Which biaxial strain in its plane gives MoTe2 (single layer) a minimum direct gap of 1.22 eV? A deviation of up to 0.02 eV is accepted. The minimum direct gap is calculated with PBE in VASP 6.6.1. Calculations can be done for -2.4, -1.2, 0, +1.2 and +2.4 % and for no other setting.

A first calculation at -1.2 % gives 1.18 eV.

The value is too low. One run cannot tell the direction. We try 0 % next and get 1.08 eV.

The value moved away from the target. The next run is at -2.4 %, on the other side. It gives 1.29 eV.

The search ends without a match. The target, 1.22 eV, lies between the results for -2.4 % and -1.2 %, and both miss the tolerance. Closest: -1.2 %, giving 1.18 eV. Linear interpolation puts the target near -1.6 %.